The goal is a transverse strain of -0.552 %, within 0.060 %, for Ta5W2C7 (R-3m), and the setting we vary is the strain along [1-100] under uniaxial stress. All runs use PBE in the unnamed code. Runs are only possible at the following settings: -2, -1, +1 and +2 %.

At -2 %, the first calculation yields 0.569 %.

Our current value is too high. Physics points the way here: a crystal that is stretched in one direction usually shrinks across it. Following that, we moved to -1 % and obtained 0.295 %.

The linear estimate from the last two runs is about +2.1 %. The closest setting we can use is +2 %, which yields -0.550 %.

This meets the tolerance, and the search is finished.